This search asks which biaxial strain in the (110) plane gives Fe2CoGe (F-43m) a density of 9.255 g/cm³, to within 0.020 g/cm³. Each step is a PBEsol calculation in VASP 6.6.1. Each candidate setting must come from this list: -2, -1, 0, +1 and +2 %.

The first run, at +2 %, gives 8.831 g/cm³. The current value is too low. It is known that stretching a crystal usually lowers its density, so the search shifts to +1 % and finds 8.935 g/cm³.

A linear estimate places the target around -2.1 %. We take the nearest setting, -2 %, and obtain 9.264 g/cm³. That meets the target of 9.255 g/cm³ within the tolerance, so no further runs are needed.

Here are all the runs, in the order they were made.

\begin{tabular}{lr}
\hline
strain (\%) & density (g/cm³) \\
\hline
2 & 8.831 \\
1 & 8.935 \\
-2 & 9.264 \\
\hline
\end{tabular}